At which biaxial strain in its plane does the mean nearest-neighbour distance of WMoS4 (single layer) come to 2.3902 Å, within a tolerance of 0.0005 Å? To answer this, a series of LDA calculations was run in VASP 6.6.1. Calculations are available only at -0.5, 0, +0.5 and +1 %, so the answer can be given only in terms of these settings.

Starting at 0 %, the first run returns 2.3835 Å. The value obtained so far is too low, and since stretching a crystal usually moves its atoms apart, the next run was placed at +1 %, which gave 2.3901 Å. With this value inside the tolerance, the search is complete, having taken two runs in total.